The hunt through crystals that contain oxygen for a given minimum direct gap

Among 9 crystals that contain oxygen, we look for one whose minimum direct gap is 7.047 eV, give or take 0.200 eV, using revPBE in PySCF to calculate one candidate after another. The atomic positions and cell shapes were taken from PBEsol relaxations done beforehand. For each candidate, the table below gives its mean atomic mass, which is known beforehand.

```json
[
  {"candidate": "SiO2 (P4_12_12)", "mean atomic mass (u)": 20.0},
  {"candidate": "Ba2ZnTeO6 (Fm-3m)", "mean atomic mass (u)": 56.4},
  {"candidate": "SiO2 (P6_222)", "mean atomic mass (u)": 20.0},
  {"candidate": "KTi2BiO6 (P4/mmm)", "mean atomic mass (u)": 44.0},
  {"candidate": "SiO2 (I4_1/amd)", "mean atomic mass (u)": 20.0},
  {"candidate": "SiO2 (P3_121)", "mean atomic mass (u)": 20.0},
  {"candidate": "SiO2 (rutile)", "mean atomic mass (u)": 20.0},
  {"candidate": "SrHfO3 (cubic perovskite)", "mean atomic mass (u)": 62.8},
  {"candidate": "SrTiO3 (cubic perovskite)", "mean atomic mass (u)": 36.7}
]
```

Among crystals that contain oxygen, a higher mean atomic mass has mostly gone with a smaller minimum direct gap in earlier results, and the search uses this to pick candidates. We begin with KTi2BiO6. Its minimum direct gap comes out as 2.063 eV. The result lies below the target. We move to a crystal with a lower mean atomic mass, SiO2 (P4_12_12) (20.0 u), and get 6.970 eV. After two runs, SiO2 (P4_12_12) delivers 6.970 eV, which meets the target of 7.047 eV.